### Target elastic constant C12 of Si (diamond) and the pressure that yields it

Calculations with PBEsol in VASP determine at which pressure the elastic constant C12 of Si (diamond) comes to 71 GPa within 2 GPa. The available settings are limited to 0, 2, 4, 6 and 8 GPa.

The search begins at 0 GPa, which gives 62 GPa. Because the first run already sits at the end of the available range and its result is too low, the search continues on the one remaining side with 4 GPa, which yields 79 GPa.

From a straight line through the two most recent runs, the target lies at roughly 2.1 GPa. At 2 GPa, the closest available setting, we find 71 GPa. The result meets the target of 71 GPa within the tolerance, so the search stops after three runs.